The goal is the share of W replaced by Mo that brings the lattice parameter a of WN (WC type) to 2.8544 Å, within 0.0005 Å. We calculate with r2SCAN in the unnamed code. The data set contains runs at 0, 25, 50, 75 and 100 % only.

At 100 %, the first calculation yields 2.8611 Å.

A value that is too high at the outermost setting leaves only one direction open. The search therefore tries 75 % next and obtains 2.8593 Å.

A linear estimate from the last two runs puts the target near 7 %. We run at 0 %, the closest setting available, and obtain 2.8503 Å.

The last two runs, joined by a straight line, point to about 34 %. The closest available setting, 25 %, gives 2.8547 Å.

The result is close enough to the target, and no further run is needed.

The following table records all runs from this section in the order they ran.

\begin{tabular}{lr}
\hline
share replaced (\%) & a (Å) \\
\hline
100 & 2.8611 \\
75 & 2.8593 \\
0 & 2.8503 \\
25 & 2.8547 \\
\hline
\end{tabular}